## Maximum zone-centre phonon frequency without LO shift of crystals that contain aluminium and selection of a candidate

Among 11 crystals that contain aluminium, a crystal with a maximum zone-centre phonon frequency without LO shift of 334 cm⁻¹ ± 9 cm⁻¹ is sought. Candidates are calculated one after another using UPET 0.3.1 at the PET-OMat-S level. The mean atomic mass of each candidate is already known and is listed below.

```
candidate   structure  mean atomic mass (u)
AlGa5As5N          Pm                    64
Al5GaP5N           Cm                    31
Al2Mo          P6/mmm                    50
Al2InSbP2       I-4m2                    59
AlRhRuMo         P4mm                    82
AlGa2Sb2As       Imm2                    81
TiAlCoW          Pmmm                    79
Zr4AlInC2       P-6m2                    66
AlFeAsN          P3m1                    43
Al2Ni3Cu3        Pmm2                    53
Al2CoRu        P4/mmm                    53
```

Among crystals that contain aluminium, a higher mean atomic mass has mostly been found together with a lower maximum zone-centre phonon frequency without LO shift in earlier results, and the search is guided accordingly.

Al5GaP5N was calculated first and yielded 548 cm⁻¹.

Since the value was above the target, AlGa5As5N was tried next, with a higher mean atomic mass of 64 u. The result was 483 cm⁻¹.

As the last result is too high, AlRhRuMo, with a higher mean atomic mass (82 u), was calculated next and gave 330 cm⁻¹.

The target of 334 cm⁻¹ is thereby met within the tolerance, and this crystal is identified as the one sought.